# Al3In3As4N2 (P3m1): lattice parameter a controlled by pressure

At what pressure does Al3In3As4N2 (P3m1) have a lattice parameter a of 3.901 Å, within 0.002 Å? Calculations with PET-OMat-S in UPET 0.3.1 answer this. The data cover the settings 0, 0.5, 1 and 1.5 GPa and no others.

At 0 GPa, the starting point, the result is 3.912 Å. The value so far is too high. Since pressure usually shortens the lattice parameters, the next setting is 0.5 GPa, on the side this points to. It gives 3.900 Å.

Here the result is close enough to 3.901 Å to fall within the tolerance, which ends the search. For exactly 3.901 Å, interpolating between runs gives a setting of about 0.458 GPa.